For MgF2 (rutile), the strain along [001] under uniaxial stress is sought at which the basal-plane lattice thermal conductivity at 300 K amounts to 17.82 W/(m K), with a tolerance of 0.10 W/(m K). Calculations with PET-MAD-S 1.6 in UPET serve to find it. The settings open to calculation are restricted to -2, -1, 0, +1 and +2 %.

At 0 %, the first run yields 18.52 W/(m K).

This value is too high. Since a single run does not show in which direction to proceed, a second run is made at +2 %. It gives 17.13 W/(m K).

A straight line drawn through the last two points meets the target at about +1.0 %. The next run is carried out at the nearest available setting, +1 %, with the result 17.87 W/(m K).

The deviation from the target of 17.82 W/(m K) is within the tolerance, so the search stops here, after three runs in all.

The following table records all of the runs described above, in chronological order.

| strain (%) | basal-plane lattice thermal conductivity at 300 K (W/(m K)) |
|---|---|
| 0 | 18.52 |
| 2 | 17.13 |
| 1 | 17.87 |